# The biaxial strain in the (0001) plane at which Al3Ga4P7 (R3m) reaches a target mean nearest-neighbour distance

The aim is to find the biaxial strain in the (0001) plane at which the mean nearest-neighbour distance of Al3Ga4P7 (R3m) reaches 2.382 Å, to within 0.001 Å. This is determined from calculations with PBE in Quantum ESPRESSO. Calculations are available only at -1, 0, +1 and +2 %.

The initial calculation, at -1 %, returns 2.368 Å. At this stage the result is too low. It is known that stretching a crystal usually moves its atoms apart, so the search moved to 0 %, which gave 2.382 Å. As this is within the tolerance around the target, the search ends.